The study searches 13 crystals of three elements for one with a longitudinal speed of sound of 6.4 km/s, within 0.2 km/s. We compute the longitudinal speed of sound for one candidate after another, using PET-OMAD-S in UPET. Earlier calculations give the volume per atom of each candidate, as the table lists.

```json
[
  {"candidate": "HfTiSi4", "structure": "Amm2", "volume per atom (Å³)": 14.913},
  {"candidate": "Sc2GaAg", "structure": "P4/mmm", "volume per atom (Å³)": 18.843},
  {"candidate": "CaAl2Ga2", "structure": "P-3m1", "volume per atom (Å³)": 21.769},
  {"candidate": "Zr2SiGe", "structure": "P2_1/m", "volume per atom (Å³)": 17.795},
  {"candidate": "Al3BP4", "structure": "P-43m", "volume per atom (Å³)": 17.987},
  {"candidate": "HfTaN", "structure": "P4/nmm", "volume per atom (Å³)": 14.149},
  {"candidate": "WSiC2", "structure": "Cm", "volume per atom (Å³)": 11.533},
  {"candidate": "Rb2BrCl", "structure": "P4/mmm", "volume per atom (Å³)": 37.727},
  {"candidate": "Sn4TeS3", "structure": "R-3m", "volume per atom (Å³)": 25.309},
  {"candidate": "HfGeS", "structure": "P4/nmm", "volume per atom (Å³)": 16.913},
  {"candidate": "VW3Si8", "structure": "P2/m", "volume per atom (Å³)": 13.176},
  {"candidate": "ZrSi5C6", "structure": "R3", "volume per atom (Å³)": 11.191},
  {"candidate": "Sc5AlN6", "structure": "R32", "volume per atom (Å³)": 12.607}
]
```

The search draws on earlier results for crystals of three elements, in which the longitudinal speed of sound is mostly lower where the volume per atom is larger. Our first calculation, on HfTaN, returns 4.3 km/s. The value falls short, so we move to WSiC2, with a smaller volume per atom of 11.533 Å³. It returns 6.3 km/s. That matches the target of 6.4 km/s, and the search stops after two runs.